This section determines, by r2SCAN calculations in the unnamed code, the biaxial strain in the (111) plane that brings the Fermi velocity of MnTe (rock salt) to 6.36 ×10⁵ m/s within 0.01 ×10⁵ m/s. The geometries were taken from a prior relaxation with PBEsol. Calculations are available only at the following settings: 0, +0.5, +1 and +1.5 %.

A first calculation at +1.5 % returns 6.26 ×10⁵ m/s. An extreme setting was used first and gave a value below the target. The search is thus confined to the settings on the opposite side, of which +0.5 % is taken next. It yields 6.43 ×10⁵ m/s. From the last two runs a linear estimate gives about +0.91 %, so the next run is at +1 %, the nearest setting to it. It returns 6.35 ×10⁵ m/s. The result lies within the tolerance, so the search ends here.